**Setting the share of Zn replaced by Mg to match a wanted density for ZnCdTe2 (P3m1)**

At what share of Zn replaced by Mg does ZnCdTe2 (P3m1) reach a density of 4.8 g/cm³, to within 0.1 g/cm³? To find out, we run PBEsol calculations in the unnamed code at several settings. Calculations are possible at 0, 33.3, 66.7 and 100 %, and at no other settings.

We start at 33.3 % and get 5.5 g/cm³. This is too high. To find out which way the value moves, we make a second run at 66.7 % and get 5.1 g/cm³. The last two results, joined by a straight line, point to about 92 %. Running at the nearest available setting, 100 %, gives 4.8 g/cm³. This is within the tolerance of the target, so the search stops here.